In this exercise we ask at which thickness of a film with (11-20) faces the mean nearest-neighbour distance of ZnGeN2 (R3m) reaches 1.831 Å, within 0.001 Å. We answer the question with PET-MAD-S 1.6 calculations in UPET. The set of possible settings is fixed: runs can be made at 4.8, 6.4, 8 and 9.6 Å, but not at any other value.

As a starting point we take 4.8 Å, and the result is 1.820 Å. Run one took an extreme setting and fell short. Settings on one side are all that is left. Trying 6.4 Å gives 1.830 Å. That is close enough to the target of 1.831 Å, and the search stops after two runs.